Target: a bulk modulus of 75.34 GPa (within 4.00 GPa) among 13 crystals that contain bismuth. Candidates are calculated one at a time with SevenNet-l3i5 using SevenNet 0.13.0.

Earlier calculations provide the volume per atom for all candidates, as shown here.

```
candidate,volume per atom (Å³)
CaSnBi2O6 (R-3),15.58
YBiSeO2 (Cmcm),18.77
Ba2ScBiO6 (P4/mmm),15.54
NaLiBi2O6 (R3),14.09
BaRuBi2 (I4/mmm),32.47
Li6BiAsO8 (P2),9.76
AlGaBi2 (P3m1),33.45
TlBiSeS (C2/m),29.16
LaGa2BiO6 (P4/mmm),11.93
TiAlBi2O6 (R3),11.91
Ga5BiSb4 (R3m),30.35
Cd2Ge2Bi2AsP (P1),29.95
NbBiO4 (Cmmm),14.59
```

In earlier results for crystals that contain bismuth, those whose volume per atom is larger mostly have a lower bulk modulus. The selection follows this rule, restricted to crystals that contain bismuth. NbBiO4 comes first and gives 141.41 GPa. Above target, so a larger volume per atom is needed. TlBiSeS, at 29.16 Å³, gives 35.87 GPa. The result falls short of the target. Next is YBiSeO2, whose volume per atom is smaller at 18.77 Å³, and it gives 77.60 GPa. The search stops here, since this crystal meets the target. Total: three runs.